**Screening of crystals of space group P3m1 for a target Fermi velocity**

To identify which of 14 crystals of space group P3m1 reaches a Fermi velocity of 6.50 ×10⁵ m/s within 0.20 ×10⁵ m/s, the Fermi velocity is calculated candidate by candidate with PBE as implemented in SIESTA 5.4.2.

The table below lists the known mean atomic mass of each candidate.

```
candidate	mean atomic mass (u)
Ti2AlCu	47
Co2NiRh	70
TaSiC2	58
NbRuN	69
NbGe2Sn	89
ZnCuO2	40
InAg2Au	132
Fe2CoNi	57
NbSiC2	36
PdPtPbSb	158
ZnInNiSn	89
NbMoSiC	57
TaWPC	102
Hg2AsBr	139
```

Earlier results for crystals of space group P3m1 show that those with a higher mean atomic mass mostly have a higher Fermi velocity. This trend was used to guide the choice of candidates.

For NbGe2Sn, the first crystal calculated, the Fermi velocity comes out as 2.85 ×10⁵ m/s. To raise the result, a crystal with a higher mean atomic mass is selected: Hg2AsBr (139 u). Its calculation yields 6.53 ×10⁵ m/s. This crystal is therefore the one that was sought, and the search was concluded after two runs.